# Finding a match in formation energy among crystals of space group C2/m that contain nitrogen

I wanted one of 9 crystals of space group C2/m that contain nitrogen with a formation energy of -0.36 eV/atom, within 0.04 eV/atom. The candidates were calculated one by one with rVV10 in VASP 6.6.1.

Here are the candidates with their known mean atomic mass:

```
candidate,mean atomic mass (u)
B4PN3,14.53
AlB2N3,15.10
InBN2,38.41
BSbN2,40.15
B4SbN3,25.88
AlBN2,16.45
AlB3N4,14.43
ScBN2,20.95
ScB2N3,18.10
```

Earlier results for crystals of space group C2/m that contain nitrogen show that a higher mean atomic mass mostly goes with a higher formation energy, so that's a useful guide for picking the next candidate.

1. The first candidate is ScB2N3, and its formation energy comes out at -1.04 eV/atom.
2. Too low. Moving to a higher mean atomic mass, the next candidate is InBN2 (38.41 u), which gives -0.03 eV/atom.
3. Too high. Moving to a lower mean atomic mass, the next candidate is B4SbN3 (25.88 u), which gives -0.68 eV/atom.

After three runs, I have to report that the search came up empty. The results and the search rule both point to a mean atomic mass somewhere between 25.88 u and 38.41 u, and there's no untried candidate in that interval. B4SbN3's value of -0.68 eV/atom was the nearest we got.